Matching the Debye temperature to a target across crystals of space group R3m that contain nitrogen

Which of 14 crystals of space group R3m that contain nitrogen has a Debye temperature of 192 K, within 20 K? The Debye temperature is calculated with PET-OMat-S in UPET, one candidate at a time.

Already available for every candidate is its mean atomic mass:

| candidate | mean atomic mass (u) |
|---|---|
| HfWCN | 97 |
| Nb4MoCN4 | 54 |
| AlBAsN | 32 |
| HfCrCN | 64 |
| Sc3AlInN5 | 35 |
| Y2Sc4AlN7 | 34 |
| ZrWSiN | 79 |
| AlInSbN | 69 |
| GaInSbN | 80 |
| Cu4Se3C4SN4 | 39 |
| HfMoCN | 75 |
| Al2GaB2N5 | 22 |
| HfVCN | 64 |
| Ga3In4N7 | 55 |

In earlier results for crystals of space group R3m that contain nitrogen, mean atomic masses and Debye temperatures mostly move in opposite directions: a higher mean atomic mass, a lower Debye temperature. The selection follows this trend.

1. First run: AlInSbN, giving 248 K.
2. The value exceeds the target, so the next candidate has a higher mean atomic mass. ZrWSiN, at 79 u, gives 197 K.

This is the crystal that was looked for. Total: two runs.